The aim is a minimum direct gap of 2.128 eV for WS2 (R3m), within 0.030 eV, and the setting to vary is the biaxial strain in the (0001) plane. Each run is an r2SCAN+D3(BJ) calculation in VASP 6.6.1. I can only run the calculation at -2.4, -1.2, 0, +1.2 and +2.4 %, so I will restrict the search to these settings.

My first calculation is at 0 %. It gives 1.965 eV. The result lies below the target, and a second run is needed to find the direction. At +1.2 % it comes out at 1.799 eV. A linear estimate based on the last two runs points to about -1.2 %. At -1.2 %, the nearest available setting, the result is 2.147 eV. This is close enough to the target of 2.128 eV, and the search ends after three runs.